Worked example: a target density among crystals that contain germanium

Exercise: which of 11 crystals that contain germanium has a density of 9.5 g/cm³, within 0.2 g/cm³? The density is calculated with r2SCAN in the unnamed plane-wave code, one candidate at a time.

The candidates, with their known mean atomic mass:

```
candidate           mean atomic mass (u)
HfGeO4 (C2/m)                       52.5
Ni3PdSi3Ge (Pm)                     54.9
Ru4Si3Ge (R3)                       70.1
Ge2SiN4 (P2_1/m)                    32.8
Ti2Ta2Si3Ge (Pmm2)                  76.8
Ge3C (P-6m2)                        57.5
Mo3Ge (P6_3/mmc)                    90.1
Ni2PdPtSiGe3 (Pm)                   83.1
Zr2TiGeO8 (Cmm2)                    35.9
MnCoPtGe (F-43m)                    95.4
NbWSiGe (Pmm2)                      94.4
```

Guide: in earlier results for crystals that contain germanium, the density is mostly higher where the mean atomic mass is higher.

The search begins with Zr2TiGeO8, giving 5.3 g/cm³.

Since the value is too low, Ti2Ta2Si3Ge follows, its mean atomic mass being higher at 76.8 u. It yields 8.3 g/cm³.

The last two results, on a straight line, meet the target at a mean atomic mass of about 93.2 u. Nearest among those left: NbWSiGe, 94.4 u, giving 9.9 g/cm³.

A linear estimate places the target at about 90.0 u in mean atomic mass. Of the remaining crystals, Mo3Ge (90.1 u) is nearest. Result: 9.8 g/cm³.

Linear estimate from the last two results: a mean atomic mass of about 77.2 u. The closest remaining candidate is Ni2PdPtSiGe3, at 83.1 u. It gives 9.5 g/cm³.

This is the crystal sought, found after five runs.